**Candidates for a target density among crystals that contain niobium**

Target: a density of 13.77 g/cm³, within 0.30 g/cm³, among 15 crystals that contain niobium. Each candidate is calculated separately with LDA in SIESTA 5.4.2. Each candidate is listed with its mean atomic mass, which is already known.

```
candidate   structure  mean atomic mass (u)
TaNbC2         P4/mmm                    74
NbNiPt           Imm2                   116
HfNbC2         P4/mmm                    74
Li2TaNbO6         R-3                    38
NbCu             R-3m                    78
Ta2NbW2C5        C2/m                    88
NbSi2          I4/mmm                    50
TiNbVMoSi4       Pmm2                    50
ZrNbPb2O6      P4/mmm                    69
NbWSeS3          P3m1                    75
NbWS4           P-6m2                    67
NbNO             C2/m                    41
NbSiC2         P6_3mc                    36
Nb2MoCN2        P-6m2                    54
NbSbP2I2        P-6m2                    88
```

The selection uses a trend seen in earlier results for crystals that contain niobium: a higher mean atomic mass mostly comes with a higher density. TaNbC2 is taken first. Result: 11.42 g/cm³. The value is below the target. The next candidate, Ta2NbW2C5, has a higher mean atomic mass (88 u) and gives 13.92 g/cm³. This is within the tolerance of the target, so this crystal is the one sought.